This section records a search for the biaxial strain in the (010) plane at which the minimum optical phonon frequency of Mg2ZnO3 (Immm) equals 133 cm⁻¹ to within 3 cm⁻¹. All runs used PBE in VASP 6.6.1. Only the settings -2, -1, 0, +1 and +2 % are open to calculation here.

My first run was at 0 %, and the result is 147 cm⁻¹.

Since the result is too high and one run cannot show the direction, I ran a second calculation at +1 %. The result is 131 cm⁻¹.

I accepted this value, since it lies within the tolerance, and made no further runs.